Target: a mean nearest-neighbour distance of 2.412 Å for La2O3 (P-3m1), within 0.001 Å. Setting varied: shear strain between [11-20] and [1-100]. Method: PBEsol in VASP 6.6.1. Only the settings 0, +1.8, +3.6 and +5.4 % can be used here, so any value in between has to be judged from these runs.

We start at 0 %. This gives 2.418 Å.

Starting from an extreme setting, the first result was too high. Settings on that side are exhausted by definition, so we move inward to +1.8 %. The result there is 2.412 Å.

This is acceptably close to the target of 2.412 Å, so the search is complete.